The aim is to find the pressure at which the mean nearest-neighbour distance of Li2Te (antifluorite) comes to 2.812 Å, within 0.004 Å. Calculations with PET-OMat-S in UPET 0.3.1 are used for this. Only the settings 0, 0.5, 1 and 1.5 GPa are available for runs.

Starting at 0 GPa, the result is 2.819 Å. The value obtained is too high. Physically, pressure usually brings the atoms closer together. The search accordingly proceeds to 1 GPa, with a result of 2.786 Å. The runs at 0 GPa and 1 GPa lie on either side of the target. The next run, at 0.5 GPa, gives 2.801 Å. Result: no setting found. The target (2.812 Å) lies between the values from 0 GPa and 0.5 GPa, two neighbouring settings, and both miss the tolerance. The closest value is 2.819 Å, from 0 GPa. A linear estimate between them gives about 0.19 GPa.